## Determination of the thickness of a film with (11-20) faces at which AlWN2 (P3m1) attains a prescribed surface energy

The thickness of a film with (11-20) faces at which the surface energy of AlWN2 (P3m1) attains 1.224 J/m², to within 0.010 J/m², is to be determined. For this purpose, calculations are carried out with PBE using Quantum ESPRESSO 7.5. The settings open to calculation are restricted to 4.5, 6, 7.5 and 9 Å.

The first run, at 7.5 Å, gives 1.260 J/m². The value obtained is too high. To establish which way to go, a further run is carried out at 6 Å, which yields 1.261 J/m². This step proved to be in the wrong direction. The next calculation, on the opposite side at 9 Å, gives 1.217 J/m². This is within the tolerance, and the search ends.